I look for a substitution energy of 4.5 eV, within 0.1 eV, among 8 selenium-doped crystals that contain oxygen. Each candidate is calculated separately with r2SCAN in VASP.

Earlier calculations give the distance to the site's neighbours of each candidate:

```
candidate  crystal structure                      defect  mean distance to neighbours (Å)
PbO2                  rutile  Se-doped, cell of 24 atoms                             2.62
Ca3GeO                 Pm-3m  Se-doped, cell of 40 atoms                             2.60
SrSiO3                   P-1  Se-doped, cell of 30 atoms                             2.15
Na3ClO                 Pm-3m  Se-doped, cell of 40 atoms                             3.09
ZrSO                  P4/nmm  Se-doped, cell of 24 atoms                             2.95
Na6BrClO2              Fm-3m  Se-doped, cell of 40 atoms                             3.10
La2CuO4               I4/mmm  Se-doped, cell of 35 atoms                             2.74
ZnO                rock salt  Se-doped, cell of 54 atoms                             2.37
```

Previous results for selenium-doped crystals that contain oxygen link distance to the site's neighbours and substitution energy. Those with a larger distance to the site's neighbours mostly have a lower substitution energy, and I choose on that basis.

I begin with Se-doped SrSiO3 and get a substitution energy of 4.8 eV. That is above the target. Next is Se-doped ZnO, with a larger distance to the site's neighbours of 2.37 Å. Result: 4.5 eV. That matches 4.5 eV, so the search ends here.